Finding the biaxial strain in the (010) plane that gives BaTiO3 (Amm2) a set density

Find, with PBEsol in VASP 6.6.1, the biaxial strain in the (010) plane that gives BaTiO3 (Amm2) a density of 5.84 g/cm³ within 0.01 g/cm³. The available settings are -1, 0, +1 and +2 %, and no others.

At 0 %: 6.03 g/cm³.
Value too high. Since stretching a crystal usually lowers its density, next: +2 %, giving 5.84 g/cm³.
The target of 5.84 g/cm³ is met within the tolerance, and the search stops here.